We seek the strain along [11-20] under uniaxial stress at which Se (P3_221) has a minimum direct gap of 0.35 eV, to within 0.01 eV, and we use LDA in Elk to find it. We take the crystal structures from relaxations carried out beforehand with PBE+D3(BJ). Our calculations admit no settings other than -1.5, 0, +1.5 and +3 %.

The first run, at +3 %, gives 0.50 eV. An extreme setting starts the search, and its result exceeds the target. This leaves candidates on one side only. Among them, +1.5 % comes next and gives 0.45 eV.

A straight line through the two latest runs meets the target near −1.5 %. The closest setting on offer is −1.5 %. It returns 0.35 eV. With this value inside the tolerance, the search stops. It takes three runs in all.